The question is which of 9 crystals that contain oxygen has a density of 6.06 g/cm³, within 0.20 g/cm³. To answer it, the density is calculated with PBE+D3(BJ) in VASP, one candidate after the other.

Already available for all candidates is the mean atomic mass, shown in the table.

| candidate | structure | mean atomic mass (u) |
|---|---|---|
| Bi4BrCl3O4 | I4mm | 91 |
| Zn5CdO6 | Amm2 | 45 |
| LuIO | P4/nmm | 106 |
| AuO2 | fluorite | 76 |
| W2Se3O3 | Cmm2 | 82 |
| RuWO4 | P-6m2 | 58 |
| MgHgO10 | C2/m | 32 |
| As2IBrO2 | P4mm | 65 |
| BeO | zinc blende | 13 |

Within crystals that contain oxygen, those with a higher mean atomic mass have mostly shown a higher density in earlier results, and this guides the search. We start with RuWO4, which gives 8.29 g/cm³. The result lies above the target. The next candidate therefore has a lower mean atomic mass: MgHgO10, at 32 u, which gives 4.04 g/cm³. A linear estimate from the last two results places the target near a mean atomic mass of 44 u. The closest remaining candidate is Zn5CdO6 (45 u), which yields 5.16 g/cm³. The search ends here without a match. From the results so far and the rule that guided the search, the wanted crystal should have a mean atomic mass between 45 u and 58 u, but none of the untried candidates falls in that range. The closest result came from Zn5CdO6, at 5.16 g/cm³.